# Matching a required substitution energy within point defects in crystals that contain carbon

The aim is to find which of 13 point defects in crystals that contain carbon has a substitution energy of 2.86 eV, to within 0.20 eV. The substitution energy is calculated for one candidate at a time with PBE in VASP.

For reference, the table below lists the change in volume per atom of every candidate from previous calculations.

```
candidate	crystal structure	defect	change in volume (%)
Ta6CN2	P-31m	S-doped, cell of 27 atoms	3.12
Al2CS	R3m	N-doped, −2% biaxial strain in the (0001) plane, cell of 28 atoms	-0.77
TaSiC2	P-4m2	P-doped, cell of 32 atoms	2.67
Ta2NbSiC2	I4mm	Hf-doped, cell of 30 atoms	0.61
TiSiC2	P6_3mc	As-doped, cell of 32 atoms	4.18
Nb3AlCN3	Pmm2	B-doped, cell of 32 atoms	0.81
ZnHgC2O6	R-3	Li-doped, cell of 40 atoms	-2.23
HfTiSiC	Pmc2_1	P-doped, cell of 32 atoms	2.45
TaNbC2	P-3m1	Hf-doped, cell of 32 atoms	0.67
NaYC2O6	C2	B-doped, cell of 30 atoms	1.32
HfMoC	P3m1	Zr-doped, cell of 27 atoms	0.28
LiB2C4	Cmmm	N-doped, cell of 28 atoms	0.10
Ta5NbC6	P2/m	Mo-doped, cell of 24 atoms	-0.54
```

In earlier results for point defects in crystals that contain carbon, those with a larger change in volume per atom have mostly had a higher substitution energy. This trend, which holds for point defects in crystals that contain carbon, is used to guide the choice.

First, B-doped Nb3AlCN3 is calculated: 0.60 eV.

Too low, so S-doped Ta6CN2 is chosen next for its larger change in volume per atom of 3.12 %. Its result is 2.87 eV.

With this result the crystal sought has been found, and the search ends.